Which of 11 crystals of space group F222 gives a bulk modulus of 111.1 GPa? We accept results within 4.0 GPa. Calculations use PET-OMAD-S in UPET, one candidate at a time.

The volume per atom of every candidate is already known from earlier calculations. Here they are.

| candidate | volume per atom (Å³) |
|---|---|
| ScTaCd2As2 | 18.44 |
| HfTiSi4 | 14.88 |
| ZrTaSi4 | 15.18 |
| TiTaSi2Ge2 | 14.88 |
| Sc2Ta2GaAs | 17.62 |
| CdHgAs4 | 25.07 |
| Sr10Si3Ge3 | 31.33 |
| HfNbSi4 | 15.06 |
| ScNbGe4 | 16.63 |
| TiVSi2Ge2 | 13.99 |
| TiNbSi2Ge2 | 14.91 |

In earlier results for crystals of space group F222, candidates whose volume per atom is larger mostly have a bulk modulus that is lower. We rely on this when choosing.

For TiVSi2Ge2, the first candidate, we get 142.4 GPa. The result is above the target. The next candidate should have a larger volume per atom. We take ScTaCd2As2, whose volume per atom is 18.44 Å³, and get 107.9 GPa. This crystal matches the target within the tolerance. The search is done.